The search covers 11 crystals of three elements, with the goal of a band gap of 0.65 eV to within 0.10 eV. Candidates are calculated one by one with PBE+D3(BJ)+SOC as implemented in GPAW. Structural relaxation was done separately, with PBE, before the properties were calculated.

For all candidates, the mean atomic mass is available in advance, as shown below.

| candidate | structure | mean atomic mass (u) |
|---|---|---|
| GaAlN2 | R3m | 31.2 |
| InAuSe2 | P3m1 | 117.4 |
| In2AsP | P-4m2 | 83.9 |
| AlAuSe2 | P3m1 | 95.5 |
| Ga2AsP | P-4m2 | 61.3 |
| Cu8SbAs3 | Amm2 | 71.2 |
| Au8SbAs3 | Amm2 | 160.2 |
| GaIn3P4 | P-43m | 67.3 |
| Ga2AsP | R3m | 61.3 |
| Ga2CS | R3m | 45.9 |
| KNaCl2 | R-3m | 33.2 |

For crystals of three elements, earlier results show a general trend: where the mean atomic mass is higher, the band gap is mostly smaller. This trend guides the choice.

The search begins with Au8SbAs3, and the calculation gives 0.00 eV. The value falls short of the target. The next choice is InAuSe2, which has a lower mean atomic mass of 117.4 u, and the calculation gives 0.00 eV. Because the last result is too low, the search moves to a crystal with a lower mean atomic mass, namely AlAuSe2 (95.5 u). The result is 0.00 eV. This is too low, so the next candidate should have a lower mean atomic mass: In2AsP, with 83.9 u. It gives 0.00 eV. Since the result is below the target, a crystal with a lower mean atomic mass is chosen next. This is GaIn3P4, whose mean atomic mass is 67.3 u, and its result is 0.60 eV. This crystal meets the target of 0.65 eV within the tolerance, and the search ends after five runs.